## Matching a wanted change in volume per atom across sulfur-doped crystals

Which of 14 sulfur-doped crystals reaches a change in volume per atom of 1.346 %, within 0.200 %? To answer this, the change in volume per atom is computed with SevenNet-l3i5 in SevenNet 0.13.0 for one candidate at a time.

Each candidate's distance to the site's neighbours has been calculated before, and the table below summarizes these results.

```
candidate  crystal structure                                                              defect  mean distance to neighbours (Å)
Ca2NCl                 P-3m1                                           S-doped, cell of 36 atoms                             2.70
GaCdSbSe                 R3m                                           S-doped, cell of 52 atoms                             2.60
LaBr3                 P6_3/m                                           S-doped, cell of 24 atoms                             2.84
HfN                rock salt                                           S-doped, cell of 54 atoms                             2.43
SiGe                  P2_1/m  S-doped, −1.2% biaxial strain in the (001) plane, cell of 32 atoms                             2.49
Sr2NbAlO6              Fm-3m                                           S-doped, cell of 40 atoms                             2.25
Al4SbP3                  R3m                                           S-doped, cell of 32 atoms                             2.47
SrMg2N2                P-3m1                                           S-doped, cell of 30 atoms                             2.51
HfGe5N8                   Pm                                           S-doped, cell of 28 atoms                             2.25
ZnO                 wurtzite                                           S-doped, cell of 36 atoms                             2.25
Li3PO4                Pmn2_1                                           S-doped, cell of 32 atoms                             1.99
Ca3SiO5                  R3m                                           S-doped, cell of 27 atoms                             2.10
Al2SbAs                P-4m2                                           S-doped, cell of 32 atoms                             2.49
ScGaN2                  R-3m                                           S-doped, cell of 28 atoms                             2.45
```

Earlier results for sulfur-doped crystals indicate that a larger distance to the site's neighbours mostly goes with a smaller change in volume per atom, and the workflow uses this to choose among the candidates. The search starts with S-doped Li3PO4, and the calculation gives 5.143 %. Since the result lies above the target, a crystal with a larger distance to the site's neighbours is taken next: S-doped HfN, at 2.43 Å, which gives 1.348 %. This crystal is therefore the one the search was looking for, and the search ends after two runs.